Using VASP with PBEsol, we calculate the elastic constant C13 of 12 crystals of space group P3m1 one at a time until one comes within 2 GPa of 71 GPa.

The table below summarizes what earlier calculations give for the mean nearest-neighbour distance of each candidate.

| candidate | mean nearest-neighbour distance (Å) |
|---|---|
| GaInBi2 | 2.7887 |
| Al4As3P | 2.4234 |
| ZnCdSeS | 2.4411 |
| Al2BAsP2 | 2.1843 |
| MgZn2TeS2 | 2.4115 |
| MgZn2HgS4 | 2.3764 |
| Al2InBi3 | 2.7718 |
| AlGa2PN2 | 2.0038 |
| AlGaIn2N4 | 1.9930 |
| In4AsP3 | 2.5586 |
| SrCdSnH2 | 2.0434 |
| Ga2InP3 | 2.3798 |

Earlier work on crystals of space group P3m1 suggests a helpful rule for them: where the mean nearest-neighbour distance is larger, the elastic constant C13 is mostly lower. This guides the choice. Starting with Al4As3P, the calculation gives 39 GPa. That is too low, so we turn to a crystal with a smaller mean nearest-neighbour distance: AlGa2PN2, whose mean nearest-neighbour distance is 2.0038 Å. It gives 71 GPa. This is the crystal we were looking for, so the search stops here.